# Search among crystals of space group Cm that contain tin for a crystal with a specified shear modulus

From 10 crystals of space group Cm that contain tin, a crystal with a shear modulus of 33.47 GPa, within 2.00 GPa, was sought. Each candidate was calculated individually with SevenNet-l3i5 in SevenNet 0.13.0.

Earlier calculations had given the mean nearest-neighbour distance of every candidate. These values are collected in the following table.

\begin{tabular}{lr}
\hline
candidate & mean nearest-neighbour distance (Å) \\
\hline
ZnSnO3 & 1.9915 \\
Co3Ni3Sn4Te3S & 2.4234 \\
Sn4Se5S3 & 2.6678 \\
Mg2Sn2SeS3 & 2.6176 \\
Zn4CdSnO6 & 2.0380 \\
W3GeSn2O15 & 1.9332 \\
Ga2Pd3Sn2 & 2.6260 \\
Na6ZnAlSn & 2.9711 \\
ZrSnPb2O6 & 2.1342 \\
W3Ge2SnO15 & 1.8949 \\
\hline
\end{tabular}

Earlier results for crystals of space group Cm that contain tin had shown a tendency for those with a larger mean nearest-neighbour distance to have a lower shear modulus, and the search made use of this.

Starting with W3Ge2SnO15, we obtained 65.43 GPa.

The value was above the target. A crystal with a larger mean nearest-neighbour distance, Co3Ni3Sn4Te3S at 2.4234 Å, was calculated next and yielded 23.47 GPa.

The result was too low, so a crystal with a smaller mean nearest-neighbour distance was chosen next: ZrSnPb2O6, with a mean nearest-neighbour distance of 2.1342 Å. It gave 55.29 GPa.

The search ended without a match. From the results obtained and the rule that guided the search, the mean nearest-neighbour distance of the wanted crystal was expected to lie between 2.1342 Å and 2.4234 Å, but none of the untried candidates fell in that range. The closest result was that of Co3Ni3Sn4Te3S, at 23.47 GPa.